## The band gap of GaInS2 (single layer) as a function of biaxial strain in its plane

Problem: determine the biaxial strain in its plane that gives GaInS2 (single layer) a band gap of 2.973 eV ± 0.020 eV. Method: HSE06, as run in VASP. Structural relaxation preceded the calculations and was done with PBEsol. Calculations are available only at the following settings: -1, -0.5, 0, +0.5 and +1 %.

The search starts at 0 %. The result there is 3.095 eV.

The result exceeds the target, but from one run alone the direction of change is unknown. A second run at +0.5 % gives 2.983 eV.

This meets the target of 2.973 eV within the tolerance. The search is complete.